Using VASP with PBEsol, I looked for the biaxial strain in the (001) plane at which the volume per atom of Zr3Ga2 (P4/mbm) came to 19.467 Å³, allowing a deviation of 0.010 Å³. Runs were possible at -1.5, -0.75, 0, +0.75 and +1.5 % and at no other settings.

At 0 %, the first result was 19.360 Å³.

The result so far was too low, and stretching a crystal usually gives it more volume. That pointed to +0.75 % as the next setting, which gave 19.433 Å³.

The last step had gone the right way but not far enough, so the next run was at +1.5 %, further on. It gave 19.462 Å³.

Since that was close enough to 19.467 Å³, no further runs were needed.